### Tuning the Debye temperature of CdTe (zinc blende) by means of the share of Te replaced by S

At what share of Te replaced by S does the Debye temperature of CdTe (zinc blende) reach 182.02 K, to within 3.00 K? This is answered with a series of PBE calculations in CP2K. Calculations can be carried out only at 0, 25, 50, 75 and 100 %, so any answer is restricted to these settings.

We start at 0 %, which gives 162.95 K.

With the first run at the limit of the range giving too low a value, the remaining settings all lie on one side of it. Of these, 50 % is taken next. The result is 183.01 K. The result is close enough to 182.02 K, and the search stops here after two runs.